The pressure at which AsI3 (R-3) reaches a target density

The question here is which pressure sets the density of AsI3 (R-3) to 5.65 g/cm³, within 0.04 g/cm³, and we answer it with rev-vdW-DF2 calculations in VASP. Calculations are possible at 0, 1, 2 and 4 GPa and at no intermediate or further settings.

At 4 GPa, the first run yields 6.00 g/cm³. The value so far is too high. Since pressure raises the density, the next run moves to 1 GPa, which gives 5.43 g/cm³. The last two runs, joined by a straight line, point to about 2.2 GPa. At 2 GPa, the nearest available setting, the result is 5.65 g/cm³. With this value inside the tolerance, no further run is needed.

All runs discussed above appear below, listed in the order in which they ran.

```json
[
  {"pressure (GPa)": 4, "density (g/cm³)": 6.00},
  {"pressure (GPa)": 1, "density (g/cm³)": 5.43},
  {"pressure (GPa)": 2, "density (g/cm³)": 5.65}
]
```